# Search among crystals of the CsCl type for a chosen lattice parameter a

r2SCAN calculations in VASP 6.6.1 are used to find, among 13 crystals of the CsCl type, one with a lattice parameter a of 3.8806 Å. A result within 0.0400 Å counts as a match. Candidates are calculated one by one.

Each candidate is listed below with its mean atomic mass, which is already known.

| candidate | mean atomic mass (u) |
|---|---|
| ZrAu | 144 |
| KBr | 60 |
| LiAg | 57 |
| NiMo | 77 |
| TiFe | 52 |
| BiSb | 165 |
| MgCu | 44 |
| SrIn | 101 |
| GaCo | 64 |
| ScZn | 55 |
| SiSn | 73 |
| MgIn | 70 |
| CaIn | 77 |

The choice is guided by earlier results for crystals of the CsCl type. In these, a higher mean atomic mass mostly comes with a larger lattice parameter a. The first candidate is GaCo. Its lattice parameter a comes out at 2.8432 Å. This is too low. A crystal with a higher mean atomic mass is next: BiSb, with 165 u. It gives 3.8826 Å. This crystal is the match. The search took two runs.